Search over biaxial strain in the (001) plane for the mean nearest-neighbour distance of ZnAl2P2I2 (C2)

At which biaxial strain in the (001) plane does ZnAl2P2I2 (C2) reach a mean nearest-neighbour distance of 2.423 Å, within 0.002 Å? Runs with PBE in VASP answer this. Runs are possible only at -2, -1, 0, +1 and +2 %.

Starting at −2 %: 2.420 Å. As stretching a crystal usually moves its atoms apart, a value that is too low calls for a step toward −1 %. That run gives 2.428 Å. The search ends without a match. The target of 2.423 Å falls between the results for −2 % and −1 %, two neighbouring settings, and both miss the tolerance. −2 % comes closest, with 2.420 Å. Linear interpolation puts the target near −1.6 %.